This search asks which of 10 crystals of space group C222 has a minimum direct gap of 1.587 eV, within 0.200 eV. We calculate the minimum direct gap with SCAN in VASP, one candidate at a time. The crystal structures come from an earlier relaxation with PBE. We already know the mean atomic mass of every candidate, as the following table shows.

| candidate | mean atomic mass (u) |
|---|---|
| Si2SnO6 | 30.1 |
| HfSi2O6 | 36.7 |
| ZrPb2O6 | 66.8 |
| ZrSi2O6 | 27.0 |
| Ge2SnO6 | 40.0 |
| TiSi2O6 | 22.2 |
| Si2GeS6 | 35.7 |
| Si2CO6 | 18.2 |
| ZrHfGe2O8 | 45.2 |
| SnC2O6 | 26.5 |

Among crystals of space group C222, a higher mean atomic mass mostly goes with a smaller minimum direct gap, according to earlier results. The search uses this to pick candidates. The search begins with HfSi2O6, which gives 5.539 eV. That is too high, so the next candidate has a higher mean atomic mass: ZrPb2O6, at 66.8 u. It gives 1.766 eV. The result falls within the tolerance of the target, so this crystal is the one sought, found after two runs.